An elastic constant C44 of 73 GPa, within 1 GPa, is targeted for BeSe (zinc blende) by varying the pressure. All runs were made in Quantum ESPRESSO with PBEsol. It should be kept in mind that calculations are possible at 0, 5, 10 and 20 GPa and at no other settings.

The initial run was done at 0 GPa and yields 67 GPa. 10 GPa was taken next, giving 78 GPa. This follows because the first run, made at an extreme setting, was too low, so only settings on one side were left. A straight line through the last two runs reaches the target at about 5.5 GPa. The nearest available setting is 5 GPa, which gives 73 GPa. That lies within the tolerance, and no further runs were needed.